The aim of this part of the work was to locate the biaxial strain in the (001) plane for which the volume per atom of PdPt (P4/mmm) equals 14.728 Å³ within a tolerance of 0.007 Å³. The calculations were carried out with vdW-DF-C09 in SIESTA. Since runs are possible only at -1.5, -1, -0.5 and 0 %, the answer is restricted to these values.

Starting at 0 %, we obtain 14.829 Å³. It is known that stretching a crystal usually gives it more volume. As the current result was too high, this pointed to -1 % as the next setting, and the run there gave 14.731 Å³. This value lies within the tolerance, so the search was complete after two runs.